We want the biaxial strain in the (001) plane at which the mean nearest-neighbour distance of Sr6ZnRu2O12 (C2/m) comes to 2.1103 Å, give or take 0.0006 Å. Calculations with PBE in VASP should tell us. For this study, runs are limited to 0, +0.75, +1.5 and +2.25 %, with nothing in between.

First up is 0 %, giving 2.1216 Å.
Run one was already at the end of the range, and the value was too high. That leaves one direction to go, so the next run used +0.75 %. Result: 2.1190 Å.
Still short of the target after a step in the right direction, we continue to +1.5 %, which gives 2.1145 Å.
A linear estimate from the last two points puts the target near +2.20 %, so we run the closest setting, +2.25 %, and get 2.1102 Å.
The search ends here, since this is within the tolerance. Total: four runs.